## Searching among crystals of four elements for a target elastic constant C11

Here we search 10 crystals of four elements for an elastic constant C11 of 323 GPa within 7 GPa. We run HSE06 calculations in the unnamed plane-wave code, one candidate after the other. Before starting, it helps to look at what is already known. The volume per atom of each candidate has been calculated before and is given below.

```
candidate	structure	volume per atom (Å³)
Zr3Al3Cu2Pt	P-62m	17.0
Zn2AlAgTe4	I-42m	29.9
Sr2NiCuP2	P-6m2	20.3
YGaCO	P6_3mc	13.6
Ca2AlRuO6	Fm-3m	10.8
HfTa2SiC4	P3m1	13.5
AlGaCu2O4	R-3m	10.5
Al4Co2AgRu	I4/mmm	12.7
Ga2CuPS2	I-4m2	19.5
SrCuPdGe2	I-4m2	19.4
```

We can use what is known about crystals of four elements. In earlier results, those with a larger volume per atom mostly had a lower elastic constant C11, and we choose the next candidate accordingly.

The first candidate is Ca2AlRuO6, and its elastic constant C11 comes out as 345 GPa. Too high. We therefore choose Al4Co2AgRu, with a larger volume per atom of 12.7 Å³, and obtain 322 GPa. This crystal is the one we were looking for, since its result lies within the tolerance of the target.